### Tuning the volume per atom of SiGe2Sn (I-42d) by biaxial strain in the (001) plane

This search seeks the biaxial strain in the (001) plane for which SiGe2Sn (I-42d) has a volume per atom of 23.94 Å³, with a tolerance of 0.04 Å³. Each run is a PET-MAD-S 1.6 calculation performed in UPET 0.3.1. Calculations are available only at the following settings: -3, -2, -1 and 0 %.

The search begins at 0 %, where the result is 24.73 Å³. The result up to this point is too high. Given that stretching a crystal usually gives it more volume, the setting −1 % is examined next. It gives 24.47 Å³. A linear estimate from the last two runs places the target near −3.0 %. The closest setting available is −3 %, which yields 23.93 Å³. This value satisfies the tolerance, and the search therefore ends.